Searching crystals that contain magnesium for a specified refractive index at 589 nm

Which of 15 crystals that contain magnesium has a refractive index at 589 nm of 2.437, within 0.100, is determined by calculating the refractive index at 589 nm of one candidate at a time with r2SCAN in VASP 6.6.1.

The candidates and their band gap, known from earlier calculations, are as follows.

| candidate | band gap (eV) |
|---|---|
| MgBeGe2P4 (I-4) | 1.489 |
| Mg2PN3 (Cmc2_1) | 4.356 |
| Mg4ZnCdO6 (P-3m1) | 2.812 |
| Mg2Zn3TeS4 (R3m) | 0.695 |
| Mg2Si (antifluorite) | 0.443 |
| Mg2ZnAs2 (P3m1) | 0.952 |
| MgP4 (P2_1/c) | 0.776 |
| MgGe2SeS2 (I4/mmm) | 0.672 |
| Mg4Se3O (Pm-3m) | 2.111 |
| Mg4SeO3 (Pm-3m) | 4.061 |
| MgSiAs2 (I-42d) | 1.522 |
| Mg2AsP7 (P1) | 0.668 |
| MgSe (rock salt) | 2.449 |
| MgAg2SnSe4 (I-4) | 0.739 |
| MgAg2GeSe4 (I-4) | 0.969 |

Within crystals that contain magnesium, earlier results associate a larger band gap mostly with a lower refractive index at 589 nm, which guides the choice.

The first calculation, for MgGe2SeS2, gives 4.621. Since the value exceeds the target, the search moves to a larger band gap and takes Mg4SeO3 (4.061 eV). Its result is 1.996. With the value too low, the next choice is Mg4ZnCdO6, whose band gap of 2.812 eV is smaller. The calculation gives 1.922. Contrary to expectation from the band gap, the result for Mg4ZnCdO6 is further from the target. The search proceeds with the remaining candidates. With the value too low, the next choice is Mg4Se3O, whose band gap of 2.111 eV is smaller. The calculation gives 2.471. The result agrees with the target of 2.437 within the tolerance, and this crystal is therefore the one that was sought.